### Tuning the density of Ru3Mo (P6_3/mmc) by biaxial strain in the (0001) plane

Calculations with r2SCAN, carried out in the unnamed code, are used to find the biaxial strain in the (0001) plane that brings the density of Ru3Mo (P6_3/mmc) to 11.62 g/cm³, within 0.04 g/cm³. Calculations are available only at the following settings: -1.5, 0, +1.5 and +3 %.

The first run, at 0 %, gives 11.86 g/cm³. The value so far is too high. Since stretching a crystal usually lowers its density, the next setting is +1.5 %, on the side this points to. It gives 11.62 g/cm³. That result meets the target of 11.62 g/cm³ within the tolerance, so no further runs are needed.